Among 12 crystals of space group Cm, one with a longitudinal speed of sound of 8.06 km/s, within 0.20 km/s, was searched for by calculating candidates one by one with PBEsol in the unnamed code. The mean nearest-neighbour distance of each candidate, known from earlier calculations, is listed in the following table.

| candidate | mean nearest-neighbour distance (Å) |
|---|---|
| Al2Ga3InSb6 | 2.663 |
| ZnCd2HgTe4 | 2.713 |
| Sc2NbSbO8 | 1.942 |
| TaAl2SbO8 | 1.862 |
| CdAg2PbTeS3 | 2.534 |
| CdCu2PbTeS3 | 2.380 |
| Al4SbAs3 | 2.482 |
| TaNbGa2O8 | 1.887 |
| TiW2CN2 | 2.144 |
| In4Te5O | 2.544 |
| Sc2TiSiO7 | 1.775 |
| LuY2ScO6 | 2.124 |

Guided by earlier results for crystals of space group Cm, candidates were chosen on the basis that a larger mean nearest-neighbour distance mostly goes with a lower longitudinal speed of sound among them.

1. We began with Al2Ga3InSb6, whose longitudinal speed of sound comes out as 4.11 km/s.
2. Being too low, the value calls for a smaller mean nearest-neighbour distance. For Sc2NbSbO8, with 1.942 Å, the result is 7.17 km/s.
3. With the value below the target, we turned to TaAl2SbO8, whose mean nearest-neighbour distance is smaller at 1.862 Å, giving 7.09 km/s.
4. For TaAl2SbO8, the value departs from the target despite the rule of thumb, showing that the mean nearest-neighbour distance is not all that matters. We proceeded with the search. Next, Sc2TiSiO7 was chosen for its smaller mean nearest-neighbour distance of 1.775 Å, since the previous value was too low. It yields 8.07 km/s.

With this result within the tolerance, the crystal meets the target of 8.06 km/s, and no further candidates were examined.